To find an estimated Vickers hardness of 10.6 GPa within 0.3 GPa among 13 crystals that contain aluminium, the candidates are calculated one by one with PBEsol in Quantum ESPRESSO. The table below lists the formation energy of every candidate, taken from earlier calculations.

\begin{tabular}{lr}
\hline
candidate & formation energy (eV/atom) \\
\hline
GaAlAs2 (P3m1) & -0.3653 \\
AlGa2SbAs2 (Imm2) & -0.2391 \\
Al3SbAsP (Imm2) & -0.3353 \\
Al4AsP3 (I-42m) & -0.5408 \\
AlB3N4 (P-43m) & -1.1073 \\
Al3PN2 (I-4m2) & -0.9522 \\
AlP (wurtzite) & -0.5742 \\
AlIn2As3 (P3m1) & -0.2548 \\
AlGa2AsP2 (I-4m2) & -0.4247 \\
Al3InP4 (P-43m) & -0.4777 \\
AlBP2 (P-4m2) & -0.2527 \\
Al4Sb3As (I-42m) & -0.1903 \\
AlGa3In2N6 (P31m) & -0.5340 \\
\hline
\end{tabular}

Among crystals that contain aluminium, a higher formation energy mostly goes with a smaller value of estimated Vickers hardness, according to earlier results. The search makes use of this.

The calculation for AlGa2AsP2, taken first, yields 7.1 GPa. The result lies below the target. The search therefore moves to Al4AsP3, whose formation energy is lower at −0.5408 eV/atom, and obtains 6.7 GPa. Contrary to the rule of thumb, Al4AsP3 lies further from the target than the previous candidate. Other factors besides the formation energy evidently matter, and the search goes on. To raise the value, the next candidate is AlP, with a lower formation energy of −0.5742 eV/atom. Its result is 6.7 GPa. This result is too low, so the next candidate has a lower formation energy: Al3PN2, with −0.9522 eV/atom. It gives 10.8 GPa. With this result the search for a crystal matching 10.6 GPa is complete.